Al3In4As4P3 (R3m): the biaxial strain in the (0001) plane that gives a mean nearest-neighbour distance of 2.4947 Å within 0.0008 Å is sought. Each run uses PET-OMat-S in UPET 0.3.1. Only -1, -0.5, 0, +0.5 and +1 % are open for calculation.

Starting at 0 %: 2.4911 Å. As stretching a crystal usually moves its atoms apart, a value that is too low calls for a step toward +1 %. That run gives 2.4994 Å.

The last two runs put the target at about +0.43 % on a straight line. The closest setting, +0.5 %, gives 2.4952 Å. Close enough to the target of 2.4947 Å. Search finished.